# Finding the biaxial strain in the (0001) plane at which Ga2Ge2Te5 (R3m) reaches a target volume per atom

Using VASP with rev-vdW-DF2, the search determines the biaxial strain in the (0001) plane at which the volume per atom of Ga2Ge2Te5 (R3m) equals 27.708 Å³, within a tolerance of 0.030 Å³. The available settings are -0.75, 0, +0.75 and +1.5 %, and runs at any other setting are not possible.

At 0 %, the starting point, the result is 27.325 Å³.
It is known that stretching a crystal usually gives it more volume. With the value so far too low, the workflow continues on the side this indicates and calculates +1.5 %, which yields 27.719 Å³.
Since the result falls inside the tolerance, the search is complete after two runs.
Interpolation between the runs gives about +1.458 % as the setting for exactly 27.708 Å³.